Of 11 crystals of space group R-3m, one was sought with a formation energy of −1.22 eV/atom, within 0.07 eV/atom. The formation energy was calculated candidate by candidate, using MACE-MPA-0 in MACE 0.3.16.

Before the runs, the mean atomic mass of all candidates was available, as follows.

| candidate | mean atomic mass (u) |
|---|---|
| V2Ir3Ru3 | 123 |
| Mg4HgO5 | 38 |
| ScMnIn2Ni4 | 71 |
| Zn2Cd3O5 | 55 |
| Rh3Pb2Se2 | 126 |
| TaVGe2 | 94 |
| CdPbS2 | 96 |
| NiCu2Pt | 95 |
| K2ICl | 60 |
| Mo2N | 69 |
| Al2Ga3Co5 | 56 |

For crystals of space group R-3m, earlier results showed mean atomic mass and formation energy rising together: where the mean atomic mass was higher, the formation energy was mostly higher as well. The candidates were chosen accordingly.

1. Started with Al2Ga3Co5, which gave −0.42 eV/atom.
2. The last result was above the target. Next was Mg4HgO5, chosen for its lower mean atomic mass of 38 u, and it gave −2.28 eV/atom.
3. Linear estimate from the last two results: target at a mean atomic mass of about 48 u. Closest remaining candidate was Zn2Cd3O5 (55 u). Result: −1.23 eV/atom.

The value fell within the tolerance, so the search ended with this crystal.